## Volume per atom of HfTi7Si8 (Pm) as a function of biaxial strain in the (001) plane

We search for the biaxial strain in the (001) plane that brings the volume per atom of HfTi7Si8 (Pm) to 14.76 Å³. The tolerance is 0.03 Å³. All runs use PET-OMat-S in UPET. We can run at -4.5, -3, -1.5 and 0 %. No other settings are possible.

At 0 %, the first run yields 15.26 Å³. So far the result is too high. Since stretching a crystal usually gives it more volume, the next run uses −1.5 %. The result is 15.01 Å³. Drawing a straight line through the last two results gives about −3.0 %. The nearest setting we can use is −3 %. There the value is 14.78 Å³. The tolerance is met, so the search ends. It took three runs in total.